Among 12 crystals that contain nitrogen, one with a bulk modulus of 215.81 GPa, within 7.00 GPa, is sought. Candidates are calculated one at a time with PET-OMAD-S in UPET 0.3.1. Earlier calculations give the formation energy of each candidate:

\begin{tabular}{lr}
\hline
candidate & formation energy (eV/atom) \\
\hline
Zr5SiN8 (F-43m) & -1.487 \\
Zr2Hf2Ti3N7 (R3m) & -1.927 \\
InBSbN (R3m) & 0.048 \\
Al4PN3 (Pm-3m) & -0.578 \\
Si2SnN4 (P2\_1/m) & -0.696 \\
In6PN5 (P3m1) & 0.033 \\
HfTi5CN5 (P3m1) & -1.789 \\
In5P3N2 (Imm2) & -0.028 \\
LuScInN3 (Imm2) & -1.152 \\
BaSrBrN (P2/m) & -1.340 \\
Ga3InSb3N (R3m) & 0.033 \\
YSc4AlN6 (C2) & -1.830 \\
\hline
\end{tabular}

In earlier results for crystals that contain nitrogen, formation energy and bulk modulus mostly move in opposite directions, a higher formation energy coming with lower values of bulk modulus. The next candidate is chosen accordingly. For In5P3N2, the first candidate, the bulk modulus is 81.23 GPa. Too low. Moving to a lower formation energy, the next candidate is Zr5SiN8 (-1.487 eV/atom), which yields 219.95 GPa. This is the crystal that was looked for, and the search ends.